Reaching a wanted volume per atom in CdSe (wurtzite): a scan of the share of Cd replaced by Hg

At which share of Cd replaced by Hg does the volume per atom of CdSe (wurtzite) come to 28.142 Å³, within 0.020 Å³? This is answered with calculations using Stillinger-Weber in LAMMPS. At settings other than 0, 16.7, 66.7, 83.3 and 100 %, no runs could be done.

The search begins at 0 %, and the result there is 27.680 Å³. With the first run at the limit of the range and its value too low, only the settings on the far side were left to try. 16.7 % came next and gave 27.755 Å³. The direction was right, but the step was too small. A run further on, at 83.3 %, gives 28.071 Å³. A linear estimate based on the last two runs points to about 98 %. We therefore run at 100 %, the closest available setting, and obtain 28.150 Å³. The difference from the target is within the tolerance, and the search was complete after four runs.